The target is an effective electron mass of 0.24 mₑ, within 0.03 mₑ. The candidates are 13 crystals of space group Pmm2. Each is calculated in turn with PBEsol in Quantum ESPRESSO. The band gaps below are taken from earlier calculations, one per candidate.

| candidate | band gap (eV) |
|---|---|
| YScIn2N4 | 1.46 |
| SrMgHfPbO6 | 1.38 |
| ZrTiGe2O6 | 1.49 |
| ZrSnPb2O6 | 2.29 |
| Mg2ZnHgTe3S | 0.53 |
| Ba4ZrTi2SnO12 | 2.71 |
| Ba2ScNbO6 | 1.12 |
| Al4As3P | 1.19 |
| Ca2ZrSnO6 | 2.66 |
| B3AsP2 | 1.00 |
| Hf3GeO8 | 2.06 |
| LiInSn2O6 | 0.90 |
| BeCdSeS | 1.48 |

We limit the rule to crystals of space group Pmm2. For these, earlier results show that a larger band gap mostly means a larger effective electron mass. The next candidate is chosen accordingly. The first candidate is Hf3GeO8. Its effective electron mass comes out as 0.45 mₑ. The value is too high. We choose ZrTiGe2O6, whose band gap is smaller, at 1.49 eV. It returns 0.44 mₑ. Too high. The next candidate needs a smaller band gap. We take Al4As3P, at 1.19 eV. The result is 0.30 mₑ. The result lies above the target. So we move to a smaller band gap. Ba2ScNbO6, with 1.12 eV, gives 0.82 mₑ. Ba2ScNbO6 did not behave as expected. Its value moved away from the target. The band gap alone does not decide the result. We continue. Being too high, this led us to a candidate with a smaller band gap, namely Mg2ZnHgTe3S (0.53 eV), for which the calculation gives 0.11 mₑ. Draw a straight line through the last two points. It meets the target near a band gap of 0.64 eV. LiInSn2O6 is closest, at 0.90 eV, and yields 0.22 mₑ. The result meets 0.24 mₑ. So this crystal is the answer.